Searching among crystals that contain copper for a set value of elastic constant C11

The goal is to find, among 11 crystals that contain copper, a crystal with an elastic constant C11 of 60.9 GPa. A deviation of 10.0 GPa is accepted. The elastic constant C11 of each candidate is computed separately with PET-OMAD-S in UPET. The table below gives the volume per atom of each candidate, taken from earlier calculations.

| candidate | structure | volume per atom (Å³) |
|---|---|---|
| ZrCu2N2 | P-3m1 | 10.766 |
| TiZnCu2S4 | I-42m | 18.339 |
| CuIr3 | P-6m2 | 13.556 |
| Na2CuPS4 | I-4 | 20.417 |
| CuRuMo2 | P4mm | 13.940 |
| CuAgRu | I4mm | 13.790 |
| Co4CuPt3O8 | R-3m | 9.930 |
| Al4CuAg | P4/mmm | 17.312 |
| Al2CuAg | P-6m2 | 14.748 |
| Al2Cu | I4/mcm | 14.459 |
| TiAlCu2 | Heusler | 13.211 |

Earlier results indicate a rule for crystals that contain copper. Those with a larger volume per atom mostly show a lower elastic constant C11. The search relies on this rule.

The first candidate is Al4CuAg. Its elastic constant C11 comes out as 163.3 GPa.

The target is lower than this result. A candidate with a larger volume per atom is therefore chosen. Na2CuPS4, at 20.417 Å³, gives 66.8 GPa.

This crystal meets the requirement. The search ends after two runs.